The density of Hg4Te2SeS (Aem2) was to be brought to 7.752 g/cm³, within 0.005 g/cm³, by choosing the biaxial strain in the (001) plane. Each run used PBEsol in SIESTA. Runs were possible only at -2.25, -1.5, -0.75 and 0 %.

A first calculation at 0 % returned 7.721 g/cm³.

The value so far was too low. Since stretching a crystal usually lowers its density, the next run used -0.75 %, which gave 7.752 g/cm³. That met the target of 7.752 g/cm³ within the tolerance, which closed the search.